The question addressed here is which pressure gives Pd2Se3S (Pc) a lattice parameter b of 7.2335 Å, with a tolerance of 0.0600 Å. The answer is obtained from rev-vdW-DF2 calculations in VASP. Calculations are available only at the following settings: 0, 1, 2 and 3 GPa.

The first run, at 2 GPa, gives 6.0497 Å. The present value is too low. As pressure usually shortens the lattice parameters, the appropriate next setting is 1 GPa. The calculation at this setting gives 7.0417 Å.

The change was in the correct direction but insufficient. Continuing to 0 GPa gives 7.2671 Å. This result is within the tolerance, and the search ends after three runs. By interpolation between the runs, exactly 7.2335 Å corresponds to a setting of approximately 0.15 GPa.